At which biaxial strain in the (11-20) plane does the density of Al2In3P5 (R3m) reach 3.84 g/cm³, within 0.01 g/cm³? We answer this with GFN1-xTB calculations in tblite. Our calculations admit no settings other than -3, -2, -1 and 0 %.

We start the search at 0 %, which gives 3.76 g/cm³.

So far the value is too low. Given that stretching a crystal usually lowers its density, the search turns to -2 %, where the calculation yields 3.84 g/cm³. This meets the target 3.84 g/cm³ within the tolerance and ends the search after two runs.